This search goes through 13 crystals that contain antimony looking for a band gap of 1.403 eV, within 0.070 eV. We run HSE06 in VASP 6.6.1 on one candidate at a time. For the geometry, we relied on structures relaxed earlier with r2SCAN. Below is the mean atomic mass for every candidate, known before the search starts.

```
candidate            mean atomic mass (u)
In3CuSb2Te2 (P-4m2)                113.34
Al3Ga2Sb4P (R3m)                    73.84
AlGa2SbP2 (P3m1)                    58.36
Bi5Sb3 (R3m)                       176.27
Al6SbAs2P3 (Cm)                     43.87
ZnAlSbS (R3m)                       61.55
Al3SbAsP (Imm2)                     51.43
Ga3In2Sb3P2 (Imm2)                  86.60
Al3B2Sb3As2 (R3m)                   61.77
AlHgSbS (R3m)                       95.35
Ag3Sb (P6_3/mmc)                   111.34
Ga2In3Sb5 (C2)                     109.27
Li3SbS4 (I-43m)                     33.85
```

We lean on earlier results for crystals that contain antimony, in which a higher mean atomic mass mostly goes together with a smaller band gap.

The first candidate is AlHgSbS, and it gives 0.427 eV. To bring the value up to the target, we chose a crystal with a lower mean atomic mass, namely Al6SbAs2P3 at 43.87 u. The result is 1.432 eV. This is the one we were looking for, found after two runs.